For Cd3HgTe3S (R3m), we look for the share of Te replaced by Se that brings the shear modulus to 24.78 GPa, within 0.70 GPa. Each run uses Stillinger-Weber in LAMMPS 22 Jul 2025. The settings we can actually compute are 0, 33.3, 66.7 and 100 %, and that is the full list.

The first run, at 33.3 %, gives 22.82 GPa.

That lands below the target. To see which way to go, we run a second time at 100 % and get 29.75 GPa.

A straight line through our last two results says about 52 %. We pick 66.7 %, the setting nearest to it, and get 26.39 GPa.

The target of 24.78 GPa falls between the results for 33.3 % and 66.7 %, two neighbouring settings, but neither result lands within the tolerance. The closer one is 66.7 %, at 26.39 GPa. If we draw a straight line between the two results, it reaches 24.78 GPa at about 52 %.